For Mo (Pm-3m), the volume per atom is varied until the pressure comes to -1.3 GPa within 0.9 GPa. Method: BLYP, program: the unnamed code. Calculations can be carried out at 17.718, 18.457, 19.195 and 19.933 Å³ and at no other settings.

A first run at 19.195 Å³ gives -6.8 GPa.

Because a smaller volume means a higher pressure, and the value obtained so far is too low, the search was moved to 18.457 Å³. This run gave -0.8 GPa.

The result lies within the tolerance of the target, so the search was ended after two runs.